**Dependence of the density of states near the Fermi level of TiSe2 (CdI2 type) on share of Ti replaced by Zr**

Using LDA in VASP, we search for the share of Ti replaced by Zr at which TiSe2 (CdI2 type) has a density of states near the Fermi level of 0.367 states/eV per atom, to within 0.006 states/eV per atom. The geometries entering these calculations had been relaxed with r2SCAN+D3(BJ). Calculations are available only at 0, 25, 50 and 75 %.

At 25 %, the first calculation yields 0.350 states/eV per atom. With the value too low and only one point available, the direction is unclear. A second run at 75 % gives 0.233 states/eV per atom. We reverse direction to 0 %, since the previous step led away from the target. This gives 0.364 states/eV per atom. This value falls within the tolerance, and no further runs are needed.